Calculations with PBEsol in GPAW 26.7.0 are used to determine the biaxial strain in the (0001) plane at which the maximum zone-centre phonon frequency without LO shift of GaAlAs2 (P3m1) equals 357.5 cm⁻¹, within 1.0 cm⁻¹. Calculations can be carried out at the following settings only: -2.4, -1.6, -0.8 and 0 %.

A starting value of 353.9 cm⁻¹ is obtained at 0 %. The first run is made at an extreme setting and yields a value that is too low. The remaining settings all lie on one side of it, so −0.8 % is chosen next. The result is 359.8 cm⁻¹. Between −0.8 % and 0 %, which are neighbours among the available settings, the result passes through 357.5 cm⁻¹. Neither value is within the tolerance, however. The setting −0.8 % comes closest, giving 359.8 cm⁻¹. If a straight line is drawn between the two results, the target is met at about −0.49 %.